The task is to pick from 11 crystals that contain zirconium one whose Debye temperature is 332 K, to within 20 K. I run MACE-MPA-0 calculations in MACE for one candidate after another. The mean atomic mass of each candidate is already known and listed below.

| candidate | mean atomic mass (u) |
|---|---|
| ZrHfSiN4 (I2_12_12_1) | 50.55 |
| ZrHf5N6 (C2/m) | 88.98 |
| ZrTa2N3 (I4/mmm) | 82.52 |
| Zr2CN (P4/mmm) | 52.12 |
| ZrTi2Pb3O9 (Cmm2) | 63.50 |
| ZrHf2C2N (P-3m1) | 81.04 |
| ZrHfPtP (P2_1/m) | 123.94 |
| Zr2Co3Os (R-3m) | 91.58 |
| Zr3HfSi2C2 (Pm) | 66.54 |
| Ba4ZrHfTi2O12 (I4/mmm) | 55.34 |
| Li2ZrN2 (P-3m1) | 26.62 |

In earlier results for crystals that contain zirconium, the Debye temperature is mostly lower when the mean atomic mass is higher. This tells me which candidate to try.

First I calculate Ba4ZrHfTi2O12: 526 K. To bring the value down I need a higher mean atomic mass, so I calculate ZrHf5N6 (88.98 u) and find 468 K. The result is above the target. Next I try ZrHfPtP, whose mean atomic mass is higher (123.94 u), and obtain 301 K. To bring the value up I need a lower mean atomic mass, so I calculate Zr2Co3Os (91.58 u) and find 331 K. This crystal meets the requirement, and the search ends.